Adjusting pressure to reach a target density in TiTaVGe3 (Imm2)

Target for this series: a density of 8.843 g/cm³ for TiTaVGe3 (Imm2), within 0.040 g/cm³, by adjusting the pressure. Calculations are done with PBEsol in GPAW. The accessible settings are limited to 0, 5, 10 and 15 GPa, and the answer is therefore confined to these values.

The first run, at 0 GPa, gave 8.299 g/cm³. Since the value so far is too low and pressure raises the density, the search continued with 5 GPa. This run gave 8.581 g/cm³. A linear estimate from the last two results places the target near 9.6 GPa. The run at 10 GPa, the closest setting available, gave 8.835 g/cm³. This result falls within the accepted tolerance around the target of 8.843 g/cm³. No further setting was tested.

A complete record of the runs, arranged in the order in which they were performed, is given below.

```
pressure (GPa)  density (g/cm³)
0                         8.299
5                         8.581
10                        8.835
```